Minimum optical phonon frequency among crystals of space group Cm

Task: among 9 crystals of space group Cm, find one with a minimum optical phonon frequency of 99.31 cm⁻¹, within 4.00 cm⁻¹. Each candidate is calculated in turn with PET-MAD-S 1.6 in UPET.

Known values of the mean atomic mass for all candidates:

```
candidate    mean atomic mass (u)
Hg4TeS3                     128.3
ScAl4InN6                    29.3
Hf2Pt2SeS7                   87.5
Ga2InAsN2                    59.5
ZrHf                        134.9
ZnCu2SnSe3S                  72.5
TaNbMo3                     112.3
Sc3Al2InN6                   32.3
MgIn2As                      82.2
```

The rule for crystals of space group Cm is simple. A higher mean atomic mass mostly comes with a lower minimum optical phonon frequency. So mean atomic mass guides the search.

1. We begin with ScAl4InN6 and get 165.66 cm⁻¹.
2. This is too high, so we need a higher mean atomic mass. MgIn2As has 82.2 u. Its result is 34.96 cm⁻¹.
3. The last two results give a straight line. The target lies at a mean atomic mass of about 56.2 u. Of the candidates left, Ga2InAsN2 is closest (59.5 u). It gives 96.93 cm⁻¹.

This is the crystal we were looking for.